Which share of Li replaced by Na brings the transverse speed of sound of LiH (rock salt) to 7.309 km/s, give or take 0.200 km/s? The answer comes from PBEsol calculations in Quantum ESPRESSO. Results are available for 0, 25, 50, 75 and 100 %, and nowhere in between.

At 25 %, the starting run gives 5.689 km/s. Too low so far. A single point cannot tell which way the value moves, so another run is made at 0 %, giving 7.308 km/s. Since this lies within the tolerance of the target, no further runs are needed.